### The strain along [100] under uniaxial stress at which AlGa2SbAs2 (Pmn2_1) reaches a given minimum direct gap

This part of the data set asks at which strain along [100] under uniaxial stress the minimum direct gap of AlGa2SbAs2 (Pmn2_1) reaches 0.459 eV, within 0.004 eV. The answer comes from calculations with PBEsol in VASP. Calculations exist at -2.25, -1.5, -0.75 and 0 %. Settings in between were not run.

At 0 %, the first calculation gives 0.509 eV. The search started at one end of the available settings. That first value is too high, so the remaining candidates all lie on one side, and −1.5 % comes next. Its result is 0.459 eV. The result is within the tolerance, so the search stops here.